The goal is to find the biaxial strain in the (010) plane at which the minimum direct gap of GeSnN2 (Ima2) comes to 1.60 eV, give or take 0.02 eV. The tool for this is PBE, run in GPAW 26.7.0. The calculations could be run only at -3, -1.5, 0, +1.5 and +3 %.

A first run at 0 % returns 1.52 eV. So far the value is too low. To learn which way to move, we also run at +3 %. That gives 1.66 eV. Drawing a straight line through the last two results points to about +1.7 %. The closest setting we can use is +1.5 %. It gives 1.60 eV. This meets the target closely enough, and the search ends.